The question here is which of 14 crystals that contain aluminium has a maximum zone-centre phonon frequency without LO shift of 190.3 cm⁻¹, within 20.0 cm⁻¹, where the maximum zone-centre phonon frequency without LO shift is calculated with r2SCAN+D3(BJ)-ATM in the unnamed plane-wave code one candidate at a time.

We start from the mean nearest-neighbour distance of each candidate, which earlier calculations provide, as shown in the following table.

\begin{tabular}{lr}
\hline
candidate & mean nearest-neighbour distance (Å) \\
\hline
AlGaCu2O4 (R-3m) & 1.8741 \\
Al5InN6 (P31m) & 1.9008 \\
AlN (wurtzite) & 1.8837 \\
AlS (P6\_3mc) & 2.3063 \\
YV2AlO8 (I-4) & 1.7925 \\
Al2Sn (antifluorite) & 2.8620 \\
Ba2TaAlO6 (Fm-3m) & 2.1434 \\
TiAl2Ag (P4/mmm) & 2.7978 \\
AlCl3 (C2/m) & 2.3225 \\
LaAl2BiO6 (P4/mmm) & 2.0342 \\
Al2PN (R3m) & 2.0217 \\
AlGaSe5 (I-4) & 2.4528 \\
Al4B4As3PN4 (P-6m2) & 1.8437 \\
La2YAl3O9 (P-3m1) & 2.0219 \\
\hline
\end{tabular}

Since earlier results for crystals that contain aluminium show that those with a larger mean nearest-neighbour distance mostly have a lower maximum zone-centre phonon frequency without LO shift, we let the mean nearest-neighbour distance guide which candidate comes next.

The first candidate is AlS, and its maximum zone-centre phonon frequency without LO shift comes out as 503.7 cm⁻¹.

The target lies below this value. The next crystal should have a larger mean nearest-neighbour distance, and TiAl2Ag, at 2.7978 Å, is chosen. Its result is 304.1 cm⁻¹.

Because the result is too high, we choose Al2Sn next, whose mean nearest-neighbour distance of 2.8620 Å is larger. Its value is 188.3 cm⁻¹.

This crystal therefore fulfils the search, which ends after three runs.